For HfTiN2 (P2/m), which share of Ti replaced by Zr brings the density to 10.35 g/cm³, within 0.03 g/cm³? Each trial is a PBEsol calculation in VASP. The available settings are 0, 33.3, 66.7 and 100 %. There are no runs at any other setting.

The first calculation, at 0 %, yields 10.15 g/cm³. We started at one end of the settings and landed too low. So the search continues on the only side left, with 66.7 %, giving 10.49 g/cm³. A straight line through the last two runs reaches the target at about 39 %. The nearest available setting is 33.3 %, which gives 10.34 g/cm³. That is within the tolerance, so the search stops here.